Which of the sheets that contain bromine has the electron affinity we want?

I look among 8 sheets that contain bromine for one with an electron affinity of 4.1 eV, within 0.1 eV. Each candidate is calculated separately with r2SCAN+rVV10 in VASP. For each candidate, the band gap is known from earlier work, and I collect the values in the following table.

```
candidate,form,band gap (eV)
NiBr2,single layer,1.751
MoTe4Br,2 layers,1.156
CrCoS2Br2,2 layers,0.521
PbBr2,2 layers,3.044
CrSBr,single layer,1.038
CrBr3,single layer,2.165
CdBr2,single layer,3.942
Bi2BrClO2,single layer,2.960
```

Among sheets that contain bromine, earlier results show that a larger band gap mostly comes with a smaller electron affinity. So I use the band gap to decide which candidate to try.

I start with NiBr2. The calculation gives 4.9 eV. Since the value is too high, I move to PbBr2, whose band gap is larger at 3.044 eV. The result is 4.1 eV. That fits 4.1 eV within the tolerance, and the search ends after two runs.